## The effective electron mass of crystals that contain yttrium and the search for a target value

Among 11 crystals that contain yttrium, the one with an effective electron mass of 0.28 mₑ, within 0.01 mₑ, is sought. The effective electron mass is calculated for one candidate at a time, with PBEsol in VASP. For each candidate, minimum direct gap has already been calculated. The results are given in the table.

| candidate | minimum direct gap (eV) |
|---|---|
| Y2Ga3N5 (I4/mmm) | 0.4 |
| LuYTaNbO8 (P2) | 3.8 |
| Y6AlInN8 (P-42m) | 0.6 |
| YNbPb2O6 (Amm2) | 3.0 |
| YInN2 (R3m) | 0.8 |
| Y2SiGeO7 (Cm) | 4.5 |
| YGaO3 (cubic perovskite) | 3.4 |
| YScGa2O6 (P-3m1) | 3.0 |
| Na3YBr6 (Fm-3m) | 3.1 |
| YCuSeO (R3m) | 1.0 |
| LuYAl2O6 (P4/mmm) | 3.5 |

The choice is guided by earlier results for crystals that contain yttrium. In these, a larger minimum direct gap mostly went with a larger effective electron mass.

The first choice is Y2SiGeO7, with a result of 0.47 mₑ. Too high a value is found. Next comes LuYTaNbO8, whose minimum direct gap is smaller, at 3.8 eV. The result is 2.71 mₑ. The result for LuYTaNbO8 moved away from the target. This goes against the rule of thumb. So the minimum direct gap is not all that counts. The search is continued. To bring the value down, we need a smaller minimum direct gap. Y2Ga3N5 has 0.4 eV and gives 0.22 mₑ. By a linear estimate, a minimum direct gap of about 0.5 eV is needed. The closest remaining candidate is Y6AlInN8 (0.6 eV). The result is 0.28 mₑ. The target of 0.28 mₑ is met by this crystal. The search stops here.